## Finding the biaxial strain in the (100) plane that gives WMoSeS3 (Cm) a desired effective hole mass

This section seeks the biaxial strain in the (100) plane at which WMoSeS3 (Cm) attains an effective hole mass of 0.662 mₑ, to within 0.010 mₑ, using PBE+D3(BJ) as implemented in GPAW 26.7.0. Calculations are available only at -3, -1.5, 0 and +1.5 %, so the answer can be given only in terms of these settings.

The first run, at 0 %, gives 0.734 mₑ.
This is too high, and a single run does not show in which direction the setting should move, so a second run is made at −3 %, giving 0.961 mₑ.
From a straight line through the last two results, the target should be reached at about +1.0 %, and the run at the nearest available setting, +1.5 %, yields 0.666 mₑ.
Since this agrees with the target of 0.662 mₑ within the tolerance, no further runs are needed.

For reference, the table that follows lists every run discussed so far, arranged in the sequence in which it was performed.

```
strain (%)  hole mass (mₑ)
0                    0.734
−3                   0.961
1.5                  0.666
```